Crystals of three elements: looking for a chosen band gap

This search covers 8 crystals of three elements. The goal is a band gap of 2.51 eV within 0.06 eV, and we calculate candidates one at a time using mBJ in VASP. All calculations start from structures relaxed with r2SCAN+D3(BJ).

The mean atomic mass of each candidate is known beforehand and is shown below.

| candidate | structure | mean atomic mass (u) |
|---|---|---|
| ZnH6C2 | P2_1/c | 10.61 |
| CdSnO2 | P4mm | 65.78 |
| Hg2SeS | P2_1/m | 128.05 |
| HfPtSe4 | P2/m | 114.91 |
| Al4Se3S | P3m1 | 47.11 |
| ZnSnO2 | P4mm | 54.02 |
| In2Se2S | P-3m1 | 83.93 |
| MgSnO2 | P4mm | 43.75 |

For crystals of three elements, earlier calculations suggest that the mean atomic mass and the band gap tend to move in opposite directions: a higher mean atomic mass mostly means a smaller band gap. That guides which candidate to try. First up is In2Se2S, with a band gap of 0.99 eV. Below the target. Al4Se3S has a lower mean atomic mass, 47.11 u, and gives 1.97 eV. That is too low, so a crystal with a lower mean atomic mass is next: MgSnO2, whose mean atomic mass is 43.75 u. It gives 2.55 eV. That matches the target of 2.51 eV, and the search ends after three runs.